**Searching among crystals that contain arsenic for a crystal with a chosen effective hole mass**

Which of 11 crystals that contain arsenic has an effective hole mass of 0.231 mₑ, to within 0.009 mₑ? The effective hole mass is calculated for one candidate after another with PBEsol+D3 in SIESTA. Earlier calculations already provide band gap for all candidates, summarised in this table.

```
candidate     structure  band gap (eV)
Al4As3P           P-43m           1.25
Al4AsP3           P-43m           1.11
Ga6Sb2AsP3           P1           0.54
LiAsI4             C2/m           1.28
AlIn4SbAs2P2         C2           0.48
AlIn4SbAsP3          P1           0.69
In3AsP2            Imm2           0.36
Al3SbAsP           P3m1           0.44
Al3AsP2            Imm2           1.33
Al3As2P           I-4m2           1.36
Al3In2As3P2         R3m           0.87
```

Among crystals that contain arsenic, a larger band gap has mostly gone with a larger effective hole mass in earlier results, and the choice here follows this.

1. For the first candidate, Al3AsP2, the effective hole mass comes out at 0.304 mₑ.
2. Since the result is too high, Al4As3P is chosen next for its smaller band gap of 1.25 eV, and it gives 0.257 mₑ.
3. Too high. Next is Al4AsP3, whose band gap of 1.11 eV is smaller, with a result of 0.307 mₑ.
4. That is further from the target than before, so the band gap of Al4AsP3 did not predict it well. The search continues. Since the result is above the target, Al3In2As3P2 is chosen next for its smaller band gap of 0.87 eV. Its result is 0.226 mₑ.

With this result the crystal that was looked for has been found.